The task is to find an elastic constant C13 of 120.0 GPa, within 2.0 GPa, among 12 crystals that contain potassium. Candidates are calculated one at a time using MACE-MPA-0 in MACE.

Below is the formation energy of each candidate, as obtained in earlier calculations.

| candidate | formation energy (eV/atom) |
|---|---|
| CsKI2 (P-3m1) | -1.63 |
| KNbO3 (R3m) | -2.60 |
| KLiTa2O6 (R3) | -2.80 |
| KBa2Ta3O9 (P-3m1) | -2.96 |
| K2Si2O5 (I4_1/a) | -2.68 |
| Rb3K3Bi2 (P-6m2) | -0.34 |
| KFe2Sb2 (I4/mmm) | -0.05 |
| KTlI2 (P4/mmm) | -1.16 |
| KAsO2 (R-3m) | -1.17 |
| KTi2PC (P4mm) | -0.43 |
| KPbAs (P6_3/mmc) | -0.19 |
| K2TiSb2S6 (P-3) | -0.86 |

The choice is guided by earlier results for crystals that contain potassium: where the formation energy is higher, the elastic constant C13 is mostly lower. The calculation for KPbAs, the first candidate, yields an elastic constant C13 of 8.1 GPa. Since the value is below the target, we turn to KBa2Ta3O9, with a lower formation energy of -2.96 eV/atom. It returns 119.4 GPa. That meets the target of 120.0 GPa within the tolerance. The search ends here, after two runs.